At which biaxial strain in the (100) plane does the minimum direct gap of Ba2TaBiO6 (Pmm2) come to 2.376 eV, within 0.010 eV? The question was answered with TPSS calculations carried out in VASP. The calculations start from structures that had already been relaxed with PBE. Runs are available at 0, +1.5, +3 and +4.5 % and at no other settings, which means the setting in question can only be one of these.

The search begins at 0 %, where the result is 2.408 eV. With the first run placed at an extreme setting and its result too high, the remaining choices all lay on one side of it. The search therefore continued with +1.5 %, and the result there was 2.339 eV. Although 2.376 eV falls between the results of the adjacent settings 0 % and +1.5 %, neither lies within the tolerance, so the search ends without a match. The best available setting is 0 %, giving 2.408 eV, and interpolating linearly between the two results gives about +0.7 %.